# Finding the share of As replaced by Sb that gives AlAs (zinc blende) a target mean nearest-neighbour distance

The aim of this search is to find the share of As replaced by Sb at which the mean nearest-neighbour distance of AlAs (zinc blende) reaches 2.511 Å, within 0.010 Å. The question is answered with LDA calculations in CP2K 2026.2. It should be kept in mind that the runs are restricted to the settings 0, 25, 50, 75 and 100 %.

The first calculation, at 25 %, gives 2.477 Å. The result so far is too low, but with only one point the direction of change is not yet known. A second run at 50 % gives 2.511 Å. The value now agrees with the target of 2.511 Å within the tolerance, and the search is complete after two runs.